Among 13 films that contain indium, which one has a surface energy of 0.716 J/m², to within 0.070 J/m²? Each candidate is calculated in turn with MACE-MPA-0, using MACE 0.3.16.

The table below lists the mean nearest-neighbour distance of every candidate, taken from earlier calculations.

| candidate | crystal structure | film | mean nearest-neighbour distance (Å) |
|---|---|---|---|
| SrAl2InSb(11-20) | P3m1 | 9.0 Å | 2.89 |
| ZrMnInAu(110) | P4mm | 7.4 Å | 2.82 |
| GaInN2(010) | R-3m | 7.9 Å | 2.11 |
| ScInN2(010) | C2/m | 8.1 Å | 2.18 |
| AlInAsP(11-20) | R3m | 12.4 Å | 2.45 |
| Sc5InN6(010) | Cmmm | 6.8 Å | 2.20 |
| GaIn3Te2Se2(100) | C2 | 4.1 Å | 2.71 |
| InBi(001) | P4/nmm | 5.0 Å | 3.08 |
| InN(001) | rock salt | 9.3 Å | 2.34 |
| Sc2InN3(001) | Immm | 19.2 Å | 2.20 |
| In2CS(11-20) | R3m | 5.8 Å | 2.25 |
| GaInCu2O4(10-10) | P-3m1 | 10.9 Å | 1.91 |
| InBSb2(11-20) | P3m1 | 8.1 Å | 2.41 |

Earlier results for films that contain indium show that those with a larger mean nearest-neighbour distance mostly have a lower surface energy, and we use this to guide the choice. We start with InBSb2(11-20). Its surface energy is calculated to be 0.161 J/m². The result is below the target, so we move to a crystal with a smaller mean nearest-neighbour distance. We choose ScInN2(010) (2.18 Å), which gives 1.901 J/m². The last two results, joined by a straight line, point to a mean nearest-neighbour distance near 2.34 Å. We therefore try InN(001) (2.34 Å), the nearest remaining candidate, and obtain 0.735 J/m². This crystal meets the requirement, so no further candidates need to be checked.